Calculations with rev-vdW-DF2 in CP2K are carried out at several values of the pressure until the minimum direct gap of ScInAsCl (R3m) lies within 0.02 eV of 1.38 eV. The settings open to calculation are restricted to 0, 2, 4 and 8 GPa.

The initial run is made at 0 GPa and gives 1.53 eV.

At the extreme setting used first, the value was too high. This leaves only the settings on one side to be tried. The run at 4 GPa gives 1.39 eV.

That result lies within the tolerance, and the search is complete.